PBE calculations in GPAW are used to find at which biaxial strain in the (001) plane the strain normal to the plane of HfSiC2 (P-4m2) equals 1.54 %, within 0.20 %. Calculations can be carried out only at the following settings: -2, -1, +1 and +2 %.

At +1 %, the first run gives -0.92 %. At this stage the value is too low. Given that a crystal that is stretched in a plane usually gets thinner across it, -2 % is the setting to try next, and it gives 1.67 %. The search is complete, since this value is within the tolerance. By interpolation, the setting for exactly 1.54 % is about -1.85 %.